At which thickness of a film with (100) faces does the band gap of Te2Se (C2) reach 0.35 eV, to within 0.02 eV? Calculations with LDA+SOC in VASP 6.6.1 can answer that. Before these calculations, the crystal structures had been relaxed with PBEsol. The calculations can only be run at a fixed set of settings: 7.2, 10.8, 14.4 and 18 Å.

To begin with, a calculation at 18 Å yields 0.28 eV. A shortfall at the very edge of the range tells us where not to look. The search therefore continues on the one remaining side with 10.8 Å, which returns 0.49 eV. With the target somewhere between the runs at 10.8 Å and 18 Å, a calculation at 14.4 Å follows and yields 0.36 eV. Done: 14.4 Å gives 0.36 eV, which meets the target after three runs.